Which thickness of a film with (0001) faces brings the surface energy of WSi2 (P6_422) to 1.98 J/m², within 0.01 J/m², was established by successive PBE calculations with VASP 6.6.1. Only the settings 4.4, 6.6, 8.9 and 11.1 Å can be examined, as the runs are restricted to these values.

A first run at 11.1 Å produces 1.90 J/m².

With the first run placed at one end of the range of settings and its result too low, the remaining candidates all lay on one side, and the following run, at 6.6 Å, gave 1.98 J/m².

This is close enough to the target of 1.98 J/m², and the search ended after two runs.